**Finding the biaxial strain in the (001) plane at which HfTiAl4O10 (Amm2) has a desired mean nearest-neighbour distance**

Calculations with r2SCAN in VASP 6.6.1 were used to locate the biaxial strain in the (001) plane at which the mean nearest-neighbour distance of HfTiAl4O10 (Amm2) came to 1.8746 Å, within 0.0010 Å. Only the settings -2.4, -1.2, 0, +1.2 and +2.4 % were available for the calculations.

The first run, at 0 %, gave 1.8632 Å. It is known that stretching a crystal usually moves its atoms apart. As the current value was too low, +2.4 % was tried next and yielded 1.8741 Å. This met the target of 1.8746 Å within the tolerance, completing the search after two runs.